Suppose we need CrN (rock salt) with a maximum atomic spin moment of 1.93 μB, within 0.01 μB. Which biaxial strain in the (001) plane achieves this? Calculations with PBEsol in SIESTA will tell. These values were computed on structures relaxed beforehand with LDA. Calculations are available only at the following settings: -2.4, -1.2, 0, +1.2 and +2.4 %.

To start, we try 0 %, which gives 2.06 μB. This is too high. With one point we cannot tell which way to go, so a second run is made at -1.2 %. It gives 2.00 μB. Fitting a straight line to the last two results puts the target at roughly -2.6 %. Running at -2.4 %, the nearest setting, gives 1.93 μB. That value lies close enough to the target of 1.93 μB, and the search stops after three runs.